At which biaxial strain in the (001) plane does the density of SnSiO4 (Cmmm) come to 5.859 g/cm³, within 0.006 g/cm³? Calculations with PBEsol, carried out in VASP, are used to answer this. Calculations can be carried out only at the following settings: -0.5, 0, +0.5 and +1 %.

A first run is made at +0.5 %. It gives 5.823 g/cm³.

It is known that stretching a crystal usually lowers its density. As the value so far is too low, the next setting lies on the side this indicates, and the run at −0.5 % gives 5.901 g/cm³.

The straight line through the two most recent results meets the target at roughly +0.04 %. At 0 %, the nearest setting available, the result is 5.862 g/cm³.

The result agrees with the target of 5.859 g/cm³ within the tolerance, so the search is complete after three runs.